Which of the crystals that contain niobium meets the minimum direct gap requirement

We search 8 crystals that contain niobium for a minimum direct gap of 4.310 eV within 0.080 eV, running r2SCANh in VASP 6.6.1 on one candidate after another. For each candidate, the volume per atom is known from earlier calculations and appears in the following table.

| candidate | structure | volume per atom (Å³) |
|---|---|---|
| NbRuSb | half-Heusler | 19.287 |
| Sr2NbAlO6 | Fm-3m | 11.716 |
| Ca2NbAlO6 | Fm-3m | 11.187 |
| NbRuP | half-Heusler | 16.266 |
| NbRuAs | half-Heusler | 17.249 |
| Mg2NbAlO6 | Fm-3m | 10.700 |
| NbAlPb2O6 | Fm-3m | 11.974 |
| KNbO3 | R3m | 12.894 |

The choice draws on earlier results for crystals that contain niobium: where the volume per atom is larger, the minimum direct gap is mostly smaller.

The first candidate is NbRuP, with a minimum direct gap of 2.469 eV. Below target. Next comes Ca2NbAlO6, with a smaller volume per atom (11.187 Å³), and the result is 4.349 eV. This crystal fits the target of 4.310 eV, and the search stops here.